Calculations with r2SCAN+D3(BJ) in GPAW 26.7.0 are used to find the biaxial strain in the (0001) plane at which GaInSe2 (P-6m2) has a minimum direct gap of 1.169 eV, to within 0.030 eV. No settings other than -1.6, -0.8, 0, +0.8 and +1.6 % were considered in the runs.

The first calculation, at +0.8 %, results in 0.867 eV. With the value too low and only one run available, the direction is unknown. A second run is therefore made at 0 %, giving 1.025 eV. A straight line through the last two runs reaches the target at about -0.73 %. The nearest available setting, -0.8 %, gives 1.186 eV. This is within the tolerance, and the search is ended.

The runs are summarised in the following table, in the order in which they were carried out.

| strain (%) | minimum direct gap (eV) |
|---|---|
| 0.8 | 0.867 |
| 0 | 1.025 |
| -0.8 | 1.186 |